## Target band gap among crystals of space group P3m1

The search covers 13 crystals of space group P3m1. Band gap is calculated successively with LAK in VASP 6.6.1 until a value within 0.200 eV of 1.992 eV is found. The table lists the formation energy of every candidate, taken from earlier calculations.

| candidate | formation energy (eV/atom) |
|---|---|
| TiWSiC3 | 0.09 |
| TaNbN2 | -0.88 |
| YScAlN3 | -1.59 |
| Al2GaB3N6 | -0.89 |
| LaYIn2O6 | -2.78 |
| AlWAsC | 0.34 |
| BaTiS3 | -1.54 |
| Al3BN4 | -1.29 |
| ScBiO3 | -2.39 |
| HfTa2SiC4 | -0.12 |
| HfTi4CrN6 | -1.62 |
| GeSnC4 | 1.18 |
| ScAl2N3 | -1.55 |

Trend used for selection, valid for crystals of space group P3m1: a higher formation energy usually goes with a smaller band gap, according to earlier results. AlWAsC is calculated first. Result: 0.000 eV. Too low. Next candidate with a lower formation energy: TaNbN2 (-0.88 eV/atom), result 0.000 eV. The result falls short of the target. The next choice, HfTi4CrN6, has a lower formation energy of -1.62 eV/atom and gives 0.000 eV. Below target. A candidate with a lower formation energy is taken: LaYIn2O6, formation energy = -2.78 eV/atom, giving 2.089 eV. The crystal sought has been found, after four runs.